This entry records a search among 14 crystals of space group R3m for a mean nearest-neighbour distance of 3.03 Å, within 0.03 Å. I run rev-vdW-DF2 in VASP for one candidate at a time. For each candidate the table gives the known mean atomic mass.

```
candidate,mean atomic mass (u)
Si7Ge3C4,33.04
GePbBiAs,140.93
CdSnS2,73.81
PbBiSbSe4,121.97
Ge2TeS,76.23
GePbTeC,104.86
NiPt3Se4,119.98
Ge2BiSb3Se8,96.52
BSbAsP,59.62
SrZrAg2Sn2,105.33
Si6Ge2SnC5,35.18
WMoSeS3,75.82
Ge2BiSb3Te8,124.31
GaSbTe2Se,105.13
```

Earlier results for crystals of space group R3m show that those with a higher mean atomic mass mostly have a larger mean nearest-neighbour distance. I use this to guide the choice.

I start with Ge2TeS, which gives 2.71 Å. Too low, so I move to a higher mean atomic mass and pick SrZrAg2Sn2 (105.33 u). The result is 2.82 Å. To bring the value up I go to a higher mean atomic mass: Ge2BiSb3Te8 at 124.31 u gives 3.01 Å. I stopped here, since this crystal fits the target of 3.03 Å.